Among 8 crystals of space group Pn-3m, I look for one with a maximum zone-centre phonon frequency without LO shift of 113.61 cm⁻¹, within 10.00 cm⁻¹, calculating one candidate at a time with PBE in GPAW. Here is the mean nearest-neighbour distance for each candidate, as known from earlier calculations.

| candidate | mean nearest-neighbour distance (Å) |
|---|---|
| Cu2S | 2.16 |
| In2O | 2.22 |
| Mg3P2 | 2.61 |
| Ag2S | 2.36 |
| In2S | 2.83 |
| Cu2O | 1.87 |
| Au2S | 2.32 |
| Ag2O | 2.08 |

Among crystals of space group Pn-3m, a larger mean nearest-neighbour distance mostly goes with a lower maximum zone-centre phonon frequency without LO shift, according to earlier results. That guides which candidate I try.

1. My first calculation is for Ag2O and gives 514.43 cm⁻¹.
2. Since the result lies above the target, I pick In2S, whose mean nearest-neighbour distance is larger at 2.83 Å. It gives 110.50 cm⁻¹.

It falls within the tolerance, so this crystal is the one, found after two runs.